**The hunt for a set minimum direct gap among crystals of three elements**

There are 12 crystals of three elements to choose from, and the target is a minimum direct gap of 3.0 eV, within 0.1 eV. Each candidate gets its own N12 calculation in VASP. Each candidate's formation energy has been calculated before, and the values are listed below.

| candidate | formation energy (eV/atom) |
|---|---|
| LuAuO2 (P6_3/mmc) | −2.168 |
| MgZn5Te6 (Pmm2) | −0.437 |
| BaZn3O4 (Cmmm) | −1.507 |
| MgZnS2 (R-3m) | −0.736 |
| MgHgS2 (R-3m) | −0.624 |
| Ga6AsN5 (P31m) | −0.299 |
| MgTiO3 (R3c) | −2.891 |
| Cd2SeS (I-42d) | −0.542 |
| Al3BiAs2 (Imm2) | −0.093 |
| BaPdS3 (P6_3/mmc) | −0.812 |
| MgHgTe2 (I-42d) | −0.389 |
| Al3As2P (Imm2) | −0.387 |

Among crystals of three elements, a higher formation energy has mostly gone together with a smaller minimum direct gap in earlier results, and that pattern guides the search. First up is BaZn3O4, with a result of 0.7 eV. Since the value is below the target, MgTiO3 follows, its formation energy of −2.891 eV/atom being lower. It returns 3.6 eV. Above the target, then. Next in line is LuAuO2, chosen for its higher formation energy of −2.168 eV/atom, and it gives 2.8 eV. In the end, no crystal turned up. Between −2.891 eV/atom and −2.168 eV/atom is where the formation energy of the sought crystal ought to fall, according to both the rule behind the search and the values obtained so far, but every candidate not yet tried lies outside that band. The best near miss was LuAuO2, at 2.8 eV.